For SiGe9 (R3m), the aim is a mean nearest-neighbour distance of 2.422 Å within 0.002 Å, reached by varying the biaxial strain in the (0001) plane. The runs use PET-OMAD-S in UPET 0.3.1. Runs can be carried out at -3.6, -2.4, -1.2 and 0 %, and at no other setting.

The search begins at 0 %, where the result is 2.436 Å. Physical reasoning fixes the next step. The present value is too high, and stretching a crystal usually moves its atoms apart, so the search continues with -2.4 %, giving 2.405 Å. A linear estimate from the last two results places the target near -1.1 %. The closest setting available, -1.2 %, yields 2.421 Å. This is within the tolerance, and the search ends after three runs.